At which pressure does the lattice parameter a of GaIn5As6 (P-4m2) reach 4.186 Å, give or take 0.002 Å? Calculations with LDA in GPAW can answer that. Results can be obtained for 0, 0.5, 1 and 1.5 GPa and nothing in between.

A first calculation at 0 GPa yields 4.209 Å.
With the current value too high, we can use a simple physical fact. Pressure usually shortens the lattice parameters. Following this, the search moves to 1 GPa and obtains 4.187 Å.
With this result inside the tolerance, the search is complete after two runs.